## Ni4GeSn (P-6m2): finding the right pressure for a target density

Take Ni4GeSn (P-6m2). Which pressure gives it a density of 9.715 g/cm³, to within 0.020 g/cm³? We'll find out by running AM05 in SIESTA. We can't pick any setting we like. We can run at 0, 2.5, 5 and 7.5 GPa, and only there.

The first run is at 0 GPa, and it gives 9.355 g/cm³. So far the value is too low. We know that pressure raises the density. So the next setting is 2.5 GPa. It gives 9.474 g/cm³.

Put a straight line through those two points. The target sits at roughly 7.6 GPa. We run 7.5 GPa, the nearest setting, and get 9.707 g/cm³. This one is within the tolerance. So we are finished. It took three runs.